# Finding a crystal of chosen Debye temperature among crystals of space group C2

Target: a Debye temperature of 358 K, within 10 K, among 10 crystals of space group C2. Each candidate is calculated in turn using PBE in the unnamed plane-wave code.

For each candidate, the volume per atom from earlier calculations is as follows.

| candidate | volume per atom (Å³) |
|---|---|
| Nb2ZnCdO7 | 14.928 |
| Ga3In2P5 | 22.938 |
| ZnHg2Te3 | 31.846 |
| YScSi2O7 | 12.451 |
| Ga3In2As5 | 25.930 |
| Ta4AsP3 | 16.302 |
| Ga6SbAs2P3 | 23.160 |
| V2MnCdO7 | 13.623 |
| Ga3In2Sb5 | 32.465 |
| Ga3In2N5 | 13.332 |

In crystals of space group C2, as earlier results show, a lower Debye temperature mostly accompanies a larger volume per atom. The search uses this as a guide.

First comes Ga3In2As5. Its Debye temperature is 280 K. That is too low. The next candidate has a smaller volume per atom: Ga3In2P5 (22.938 Å³), which gives 362 K. That matches the target of 358 K within the tolerance, so this is the crystal looked for, found after two runs.